# A search through films that contain indium for a given band gap

Which of 14 films that contain indium has a band gap of 0.727 eV, within 0.050 eV? To find out, the band gap is calculated with PBEsol in Quantum ESPRESSO 7.5, one candidate at a time. Each candidate's mean nearest-neighbour distance has been calculated before, and those values are collected below.

| candidate | crystal structure | film | mean nearest-neighbour distance (Å) |
|---|---|---|---|
| Al3In2(001) | – | 10 Å, In at the surface | 2.815 |
| Al2In2BAs5(010) | Cm | 6.0 Å | 2.338 |
| Sc2AlIn2N5(100) | C2/m | 18.3 Å | 2.140 |
| Sc2InN3(001) | Immm | 9.6 Å | 2.135 |
| InAlN2(11-20) | R3m | 8.3 Å | 1.914 |
| In4AsP2N(11-20) | R3m | 6.1 Å | 2.384 |
| TiIn(110) | P4/mmm | 6.3 Å | 2.903 |
| InP(110) | – | 8 Å, P at the surface | 2.521 |
| InTe(110) | rock salt | 17.4 Å | 3.017 |
| In2Ag(101) | I4/mcm | 8.7 Å | 2.849 |
| In5Sb3P2(100) | Imm2 | 8.9 Å | 2.616 |
| AlInCu2O4(11-20) | R-3m | 4.6 Å | 1.854 |
| Al2GaInN4(010) | Cm | 6.4 Å | 1.874 |
| AlGaInP3(010) | Cm | 7.9 Å | 2.368 |

Earlier results for films that contain indium offer a useful guide: among them, a larger mean nearest-neighbour distance mostly goes with a smaller band gap. That pattern shapes the choice of which candidate to try.

The calculation begins with InAlN2(11-20) and returns 0.827 eV.

The value lies above the target. A larger mean nearest-neighbour distance is needed, and Sc2InN3(001), with 2.135 Å, gives 0.703 eV.

This result is close enough to the target of 0.727 eV, which makes this crystal the one sought.